Problem: which of 12 films that contain cadmium has an ionisation energy of 4.70 eV, within 0.05 eV? The ionisation energy is calculated for one candidate at a time with r2SCAN in the unnamed plane-wave code.

The band gap of each candidate is known from earlier calculations and is listed in the table below.

| candidate | crystal structure | film | band gap (eV) |
|---|---|---|---|
| CdHgTeSe(11-20) | P3m1 | 9.1 Å | 1.305 |
| ZnCd2Te3(100) | Imm2 | 6.7 Å | 1.990 |
| ZnCdO2(110) | P4/mmm | 9.0 Å | 0.296 |
| Zn4CdTeSe4(11-20) | R3m | 6.1 Å | 2.214 |
| CdHgTeS(11-20) | R3m | 8.7 Å | 1.285 |
| NaCdSb(010) | Pnma | 4.7 Å | 0.899 |
| CdGeAs2(110) | I-42d | 8.4 Å | 0.815 |
| CdGeN2(010) | Pna2_1 | 3.4 Å | 1.646 |
| ZnCdTe2(11-20) | P3m1 | 13.3 Å | 1.936 |
| Zn2CdSe3(10-10) | P6_3mc | 7.1 Å | 1.939 |
| MgZn2Cd3O6(10-10) | P31m | 5.1 Å | 1.731 |
| Mg2ZnCd2S5(100) | Imm2 | 4.0 Å | 3.008 |

Here we rely on earlier results for films that contain cadmium, in which a larger band gap mostly goes together with a higher ionisation energy.

Starting with Mg2ZnCd2S5(100), the calculation gives an ionisation energy of 6.35 eV. Too high, then. Next is CdHgTeS(11-20), whose band gap of 1.285 eV is smaller, and it yields 5.62 eV. To bring the result down, the search picks a crystal with a smaller band gap: ZnCdO2(110) (0.296 eV). It gives 4.68 eV. This is the crystal we were looking for, so the search ends.